The aim of this series is to determine at which pressure the lattice parameter b of Ta6CN5 (P2/m) reaches 3.106 Å, within 0.001 Å. Calculations with PBEsol in Quantum ESPRESSO are used to answer this. Only the settings 0, 1.5, 3 and 6 GPa are open to calculation in the present work.

The initial run was made at 0 GPa and produced 3.113 Å. Because pressure usually shortens the lattice parameters, a value that is too high indicates which side of the range to pursue. The run at 3 GPa was chosen on that basis and yields 3.106 Å. The search is therefore complete, having required two runs in total.